The target is a density of 5.52 g/cm³ for CdTe (zinc blende), within 0.01 g/cm³. The setting to vary is biaxial strain in the (111) plane. Each run uses r2SCAN in VASP. The settings at which a calculation may be performed are restricted to 0, +1, +2 and +3 %.

At 0 %, the first run yields 5.65 g/cm³. So far the result was too high. It is known that stretching a crystal usually lowers its density. That pointed to +1 % as the next setting. The run gave 5.59 g/cm³. A straight line through the last two runs reaches the target at about +2.2 %. The nearest available setting is +2 %. It gives 5.52 g/cm³. The target is 5.52 g/cm³, and this is within the tolerance. We stop here.

The table below lists every run. The runs appear in the order in which they were made.

```
strain (%)  density (g/cm³)
0                      5.65
1                      5.59
2                      5.52
```